For TiAl10W (P312), the strain along [0001] under uniaxial stress is sought that yields a mean nearest-neighbour distance of 2.716 Å, with a tolerance of 0.002 Å. Answers are obtained from PBEsol calculations carried out with GPAW 26.7.0. The set of settings at which runs were possible comprises -3, -2, -1 and 0 % and no others.

An initial calculation at 0 % yields 2.761 Å. The value obtained so far is too high. Since stretching a crystal usually moves its atoms apart, the next run used -1 %, which gave 2.745 Å. From a linear estimate through the last two points, the target is expected near -2.8 %. We therefore run at -3 %, the closest available setting, and obtain 2.716 Å. With this result inside the tolerance, the search is complete after three runs in total.

For reference, the complete sequence of runs is given in the following table.

| strain (%) | mean nearest-neighbour distance (Å) |
|---|---|
| 0 | 2.761 |
| -1 | 2.745 |
| -3 | 2.716 |